We now ask at which biaxial strain in the (111) plane the density of Cr4AlCuS8 (F-43m) reaches 3.83 g/cm³, to within 0.01 g/cm³, and we answer this with calculations using PET-OMat-S in UPET 0.3.1. In answering this, we are restricted to the settings at which a run can be made, namely -2, -1, 0, +1 and +2 %.

Our first run is made at 0 % and returns 3.74 g/cm³. So far the result is too low. Physics tells us that stretching a crystal usually lowers its density, and following that hint we move to -2 %, where the value comes out at 3.83 g/cm³. This meets the target of 3.83 g/cm³ within the tolerance, which brings the search to an end.